For La2AlFeO6 (C2/m), the biaxial strain in the (100) plane was sought at which the density equalled 6.570 g/cm³ to within 0.020 g/cm³. All runs used PBEsol in Quantum ESPRESSO 7.5. Runs were possible only at -2, -1, 0, +1 and +2 %.

A first calculation at 0 % returned 6.633 g/cm³. The last result was too high. The next setting, +2 %, was chosen on the side indicated by the fact that stretching a crystal usually lowers its density. It gave 6.480 g/cm³. A straight line through the last two runs reached the target at about +0.8 %. The nearest available setting was +1 %, which gave 6.557 g/cm³. This was within the tolerance, and the search ended after three runs.